For AlInO3 (R32), which biaxial strain in the (10-10) plane gives a mean nearest-neighbour distance of 1.928 Å, within 0.002 Å? Each run is a MACE-MPA-0+D3(BJ) calculation in MACE. The calculations can be done at -3.6, -2.4, -1.2 and 0 % and at no other setting.

First run: 0 %, giving 1.975 Å. Because stretching a crystal usually moves its atoms apart and the current value is too high, the next setting to try is −1.2 %. This yields 1.958 Å. Draw a straight line through the last two results. It meets the target at roughly −3.3 %. Next run: −3.6 %, giving 1.928 Å. This lies within the tolerance. The search ends.